The aim is to find, among 13 point defects in crystals that contain ruthenium, a crystal whose substitution energy is 2.7 eV within 0.1 eV. We calculate one candidate after another, using PBEsol in GPAW. From earlier calculations, the change in volume per atom of each candidate is already known, and the table below lists these values.

| candidate | crystal structure | defect | change in volume (%) |
|---|---|---|---|
| Ru4Si3Ge | R3 | In-doped, cell of 32 atoms | 1.374 |
| RuTe2 | Pa-3 | Bi-doped, cell of 24 atoms | 6.371 |
| RuSi | CsCl type | As-doped, cell of 32 atoms | 0.775 |
| Al2Ru | I4/mmm | Fe-doped, −0.5% biaxial strain in the (001) plane, cell of 27 atoms | -0.392 |
| Al4CoPtRu2 | P4/mmm | Fe-doped, cell of 32 atoms | -0.800 |
| Ru | fcc | Au-doped, cell of 27 atoms | 0.993 |
| NbAlRu2 | Heusler | Ta-doped, cell of 32 atoms | 0.032 |
| TaRu | R-3m | Nb-doped, cell of 32 atoms | -0.103 |
| RuAs2 | Pnnm | Sn-doped, cell of 24 atoms | 1.802 |
| AlRu | P4/mmm | Au-doped, +3% biaxial strain in the (001) plane, cell of 32 atoms | 0.692 |
| RuGe | P2_13 | In-doped, cell of 32 atoms | 1.805 |
| Ru4AsP | P4mm | Sn-doped, cell of 24 atoms | 1.740 |
| LaCeRu4 | F-43m | Y-doped, cell of 24 atoms | 0.007 |

Earlier results for point defects in crystals that contain ruthenium show that those with a larger change in volume per atom mostly have a higher substitution energy, and we use this to guide the choice.

The first candidate is Sn-doped Ru4AsP, and its substitution energy comes out as 0.9 eV. Since this falls short, the next candidate should have a larger change in volume per atom. We take Bi-doped RuTe2, with 6.371 %, and get 2.7 eV. This crystal meets the target of 2.7 eV within the tolerance, which ends the search after two runs.